## Determination of the pressure yielding a specified lattice parameter a for Ga2Ge2Te5 (P-3m1)

For Ga2Ge2Te5 (P-3m1), the pressure that brings the lattice parameter a to 4.180 Å within 0.003 Å was sought through calculations with rVV10 in VASP 6.6.1. Runs are restricted to the settings 0, 1, 2 and 3 GPa.

The calculation at 0 GPa, the first of the series, gave 4.204 Å. Because pressure usually shortens the lattice parameters, a value that is too high indicates on which side the next setting should lie. Accordingly, 2 GPa was tried, with a result of 4.160 Å.

A straight line through the last two runs reaches the target at about 1.1 GPa. The nearest available setting, 1 GPa, gave 4.179 Å. The target of 4.180 Å was thus met within the tolerance, and no further runs were made.